## Finding the share of Sc replaced by Y that gives Sc2AsTe (R-3m) the wanted mean nearest-neighbour distance

We seek the share of Sc replaced by Y at which Sc2AsTe (R-3m) attains a mean nearest-neighbour distance of 2.764 Å to within 0.006 Å, determining it through PBEsol calculations in the unnamed plane-wave code. Calculations are available only at 0, 33.3, 50, 83.3 and 100 %, so the answer has to be drawn from these settings.

The search begins at 50 %, where the result is 2.783 Å. The result exceeds the target, but one run alone does not reveal which way to move, so a further calculation at 100 % follows and gives 2.901 Å. As the previous step moved away from the target, the search turns to the opposite side, at 0 %, where the result is 2.743 Å. With the target enclosed by the values at 0 % and 50 %, a run at the intermediate setting 33.3 % follows, giving 2.767 Å. This meets the target: at 33.3 % the result is 2.767 Å, reached after four runs. Between the calculated settings, exactly 2.764 Å would correspond to roughly 29.1 %.

Each of the calculations discussed above is listed in the table that follows, in the order in which it was run.

| share replaced (%) | mean nearest-neighbour distance (Å) |
|---|---|
| 50 | 2.783 |
| 100 | 2.901 |
| 0 | 2.743 |
| 33.3 | 2.767 |